The aim is to find, among 11 crystals that contain thallium, a crystal with a density of 6.8 g/cm³, allowing 0.2 g/cm³. Calculations with PET-MAD-S 1.6 in UPET are done for one candidate after another.

The table below lists the mean atomic mass of each candidate, which is already known.

| candidate | mean atomic mass (u) |
|---|---|
| TlAuPd2 (P4/mmm) | 154 |
| InTlN2 (P3m1) | 87 |
| VTlC2 (R3m) | 70 |
| BaTlSiH (P3m1) | 93 |
| Na2TlBC2 (P-6m2) | 48 |
| TlCuSn2P4 (I-4) | 79 |
| Cs2LaTlCl6 (Fm-3m) | 82 |
| TlGeI3 (Cmcm) | 132 |
| NaTlF2 (R-3m) | 66 |
| Na8Tl2Br2Cl3F5 (Pm) | 48 |
| Al7Tl (R-3m) | 49 |

The choice of candidates is guided by earlier results for crystals that contain thallium, in which a higher mean atomic mass usually came with a higher density. Starting with InTlN2, we obtain a density of 8.7 g/cm³. Since the value is too high, we move to a crystal with a lower mean atomic mass, namely NaTlF2 at 66 u. Its result is 6.7 g/cm³. The search thus ends with this crystal, which matches the target of 6.8 g/cm³ within the tolerance. In total it took two runs.